### Selecting among crystals of space group I4/mmm by density

A density of 7.3 g/cm³, to within 0.5 g/cm³, is sought among 11 crystals of space group I4/mmm. Each candidate in turn is calculated with PBEsol in the unnamed plane-wave code.

The mean atomic mass of each candidate is already known and is listed below.

```
candidate	mean atomic mass (u)
Ba2Sb	132.14
Pt2Mo	162.04
LaPd2Ge2	99.40
Zr3Sn	98.10
Na5BrCl4	33.67
Au3Pt	196.50
Sr2Ti2P2OF2	42.99
Zr3TiN4	47.20
Ge2SnSe3	83.48
TaNbGe	115.50
ZrTi2C3	37.17
```

The choice is guided by earlier results for crystals of space group I4/mmm: within that group, those with a higher mean atomic mass mostly show a higher density.

The first candidate is TaNbGe, with a density of 11.3 g/cm³.

Too high, so the search moves to a lower mean atomic mass. Ge2SnSe3, at 83.48 u, yields 6.0 g/cm³.

Joining the last two results by a straight line gives a mean atomic mass of about 91.33 u for the target. Zr3Sn, with 98.10 u, is the closest of those remaining and gives 7.5 g/cm³.

Being within the tolerance, this crystal satisfies the search, and no further candidates are examined.